The task is to find the biaxial strain in the (10-10) plane at which the density of ZrBeSi (P6_3/mmc) reaches 4.93 g/cm³, to within 0.01 g/cm³. Calculations with PBEsol in VASP are used to answer it. The settings that can be calculated are -1.5, -0.75, 0, +0.75 and +1.5 %. Values in between cannot be run.

The initial run was made at 0 % and gave 4.98 g/cm³.
The value so far is too high. Since stretching a crystal usually lowers its density, the next setting is +0.75 %, on the side this indicates. It gives 4.93 g/cm³.
The search is complete after two runs: +0.75 %, with a value of 4.93 g/cm³.